### Determination of the biaxial strain in the (10-10) plane at which CoAuSi4 (R-3m) attains a specified volume per atom

This record addresses the following question: at which biaxial strain in the (10-10) plane does the volume per atom of CoAuSi4 (R-3m) reach 14.701 Å³, within 0.020 Å³? The answer is determined by calculations with PET-OMAD-S in UPET 0.3.1. The search is restricted to the computed settings, namely -0.8, 0, +0.8 and +1.6 %.

The first run, at +0.8 %, gives 14.941 Å³. As stretching a crystal usually gives it more volume, and the value obtained so far was too high, the search continued with -0.8 %. The result was 14.713 Å³. This is within the tolerance, and the search ends here.